**Search among crystals of space group R3 that contain oxygen for a target band gap**

This search looked for a band gap of 3.378 eV, within 0.100 eV, among 10 crystals of space group R3 that contain oxygen. The band gap was computed candidate by candidate with PBE in Quantum ESPRESSO 7.5. Structure relaxation had been done earlier with LDA.

For all candidates, the mean atomic mass was known beforehand:

```
candidate,mean atomic mass (u)
MgTiBi2O6,59
NaLiTa2O6,49
AlGa2InO6,38
GaIn2BiO6,60
MgZnSn2O6,42
Sc2AlGaO6,28
NaLiNb2O6,31
LuGaIn2O6,57
Sc2AlBiO6,42
HfTiMn2O6,43
```

The choice of candidates followed a trend seen in earlier results for crystals of space group R3 that contain oxygen: where the mean atomic mass was higher, the band gap was mostly smaller.

1. The first calculation, for GaIn2BiO6, returned 1.776 eV.
2. The result lay below the target. The next candidate, MgZnSn2O6, had a lower mean atomic mass (42 u) and gave 2.181 eV.
3. Since the value fell short of the target, NaLiNb2O6 was chosen for its lower mean atomic mass of 31 u. Its result was 4.104 eV.
4. A straight line through the last two results put the target at a mean atomic mass of about 35 u. Of the remaining candidates, AlGa2InO6 came nearest (38 u) and gave 2.970 eV.

Across four runs, the closest result was 2.970 eV, obtained for AlGa2InO6. The search rule and these results indicated that the wanted crystal should have a mean atomic mass between 31 u and 38 u. None of the untried candidates fell between these values, so the search ended without a match.